## Identifying a crystal with a prescribed band gap among crystals that contain oxygen

Among 17 crystals that contain oxygen, one with a band gap of 5.0 eV within 0.2 eV is sought. Candidates are calculated one after the other with AM05 using ABINIT 10.8.3. The calculations were performed on crystal structures that had first been relaxed with PBE.

Each candidate is listed below together with its mean atomic mass, which is already known.

\begin{tabular}{lrr}
\hline
candidate & structure & mean atomic mass (u) \\
\hline
AuHO2 & Pmn2\_1 & 57 \\
AlAsO4 & I-4 & 28 \\
KNbO3 & Amm2 & 36 \\
GeO2 & P3\_121 & 35 \\
Mg3HgO4 & Cmmm & 42 \\
BaTaO3 & cubic perovskite & 73 \\
TiO2 & P3\_221 & 27 \\
Ba2SrTi3O9 & Pm & 43 \\
HfSiO4 & Cmmm & 45 \\
Ba2SrHf3O9 & P4/mmm & 69 \\
KRuO4 & I4\_1/a & 34 \\
Ta2O5 & I4/mmm & 63 \\
Zn2SO & P-4m2 & 45 \\
ZrTiSi2O8 & P1 & 27 \\
HfTiPb2O6 & P4/mmm & 74 \\
ZrGeO3 & cubic perovskite & 42 \\
SiO2 & P4\_2/mnm & 20 \\
\hline
\end{tabular}

As earlier results for crystals that contain oxygen show, those with a higher mean atomic mass mostly have a smaller band gap, and this relationship informs the order in which candidates are examined.

1. The calculation for ZrTiSi2O8, taken first, gives 4.1 eV.
2. The result is below the target, which points to a crystal with a lower mean atomic mass. For SiO2, with a mean atomic mass of 20 u, the value obtained is 5.0 eV.

As this value is within the tolerance of the target, the search is concluded, and this crystal is the one sought.